The share of Al replaced by Sc at which Al2GaBN4 (Aem2) has a density of 4.14 g/cm³ (tolerance 0.01 g/cm³) is determined from a series of MACE-MPA-0 calculations with MACE. Calculations are available only at 0, 25, 50 and 100 %.

The search begins at 100 % with a result of 4.27 g/cm³. The value from the first run, taken at the outermost setting, was too high. This left one side of the range open, and 25 % was tried next, with the result 4.16 g/cm³. By a linear estimate from the two latest runs, the target lies at about 11 %. The run is made at 0 %, the nearest possible setting, and gives 4.14 g/cm³. This meets the target within the tolerance. No further runs were made.